Selection of crystals of space group Fm-3m by electronic permittivity

Calculations with r2SCAN in the unnamed code are made, one candidate after another, to find which of 9 crystals of space group Fm-3m reaches an electronic permittivity of 1.9 within 0.1. The band gap of each candidate, known from earlier calculations, is listed in the table below.

| candidate | band gap (eV) |
|---|---|
| Cs3AlF6 | 7.39 |
| Ba2ZrPdO6 | 1.46 |
| CaHfF6 | 8.25 |
| Sr2ZrTiO6 | 2.91 |
| Sr2ZrPdO6 | 1.73 |
| Ba2ZrPbO6 | 2.79 |
| Sr2HfGeO6 | 5.38 |
| Ba2HfTiO6 | 2.90 |
| Cs2PtF6 | 3.35 |

The choice follows a trend seen in earlier results for crystals of space group Fm-3m, in which a larger band gap mostly goes with a lower electronic permittivity. The search begins with Ba2ZrPbO6. Its electronic permittivity is calculated to be 4.7. A larger band gap is called for, as the last value was too high. For Cs3AlF6, with a band gap of 7.39 eV, the calculation gives 2.2. A straight line through the last two results places the target at a band gap of about 7.94 eV. Of the remaining candidates, CaHfF6 comes nearest (8.25 eV), and it gives 1.9. Its value lies within the tolerance, and this crystal is accordingly the one that was sought. The search required three runs.